For LaSn3 (Cu3Au type), find the strain along [001] under uniaxial stress that gives a mean nearest-neighbour distance of 3.366 Å, within 0.001 Å. Method PET-MAD-S 1.6, program UPET 0.3.1. The settings are limited to 0, +0.75, +1.5 and +2.25 %.

First run at 0 %: 3.374 Å. Since the first run already sat at an end of the range and came out too high, the search can only move the other way. +1.5 % gives 3.357 Å. The last two points, joined by a straight line, give about +0.71 %. Closest available is +0.75 %, giving 3.366 Å. That meets the target of 3.366 Å within tolerance after three runs. Search complete.